Search over biaxial strain in the (001) plane for a wanted in-plane stress of WMoO6 (Fm-3m)

Calculations with r2SCAN in VASP 6.6.1 were used to find the biaxial strain in the (001) plane at which WMoO6 (Fm-3m) has an in-plane stress of -9.2 GPa, within 2.0 GPa. No runs can be made at settings other than -2.4, -1.2, +1.2 and +2.4 %.

The first run, at -2.4 %, gave -18.3 GPa. It is known that more stretching needs more tensile stress. With the current value too low, the search was therefore moved to +1.2 %, where 7.0 GPa was found. From a straight line through the last two runs, the target is expected at about -1.1 %. The closest available setting is -1.2 %, and it gave -8.4 GPa. With this result the target of -9.2 GPa is reached within the tolerance, and the search was ended after three runs.

The table below gives every run mentioned above, in the sequence in which it was carried out.

| strain (%) | in-plane stress (GPa) |
|---|---|
| -2.4 | -18.3 |
| 1.2 | 7.0 |
| -1.2 | -8.4 |